Adjusting pressure to reach a set Fermi velocity for Pt (fcc)

Question: at which pressure does the Fermi velocity of Pt (fcc) reach 4.35 ×10⁵ m/s, within 0.01 ×10⁵ m/s? Answered by calculations with PBE in Elk 10.4.9. All structures had been relaxed with PBEsol prior to the calculations. Runs can be set up at 0, 2.5, 5 and 10 GPa. Intermediate settings are not possible.

The first calculation, at 0 GPa, yields 4.30 ×10⁵ m/s.

The starting setting was the end of the available range, and its value was too low. The search can move in one direction only. Next: 2.5 GPa, giving 4.35 ×10⁵ m/s.

The target was 4.35 ×10⁵ m/s, and this result is within tolerance. Done.